Looking for the biaxial strain in the (010) plane that puts the volume per atom of ZrNiSi2 (Pmn2_1) at 14.30 Å³ to within 0.01 Å³, using PBE calculations in CP2K 2026.2. The available settings are limited to -1.5, -1, -0.5 and 0 %, and the answer must be sought among these.

The first run, at 0 %, gives 14.50 Å³. With the value too high and knowing that stretching a crystal usually gives it more volume, we step over to -0.5 %. That run gives 14.44 Å³. Going by a linear estimate, about -1.67 %. The nearest setting is -1.5 %, giving 14.30 Å³. This falls within the tolerance of the target, and the search ends after three runs.